# Selecting the biaxial strain in the (100) plane for a given band gap in CaLi4B2O6 (Pnnm)

Calculations with PBE in VASP 6.6.1 are used to find the biaxial strain in the (100) plane at which the band gap of CaLi4B2O6 (Pnnm) matches 4.892 eV, with a tolerance of 0.020 eV. Runs were possible at -1.5, 0, +1.5 and +3 % only, and the discussion below is confined to these settings.

As a starting point, the calculation at 0 % gives 4.813 eV. Because the value is too low and one run does not show which way to move, a second setting, +1.5 %, is tried. The result there is 4.670 eV. A straight line through the last two results reaches the target at about -0.8 %. The nearest available setting is -1.5 %, which gives 4.879 eV. As this value is within the tolerance of the target, the search is concluded, having required three runs in total.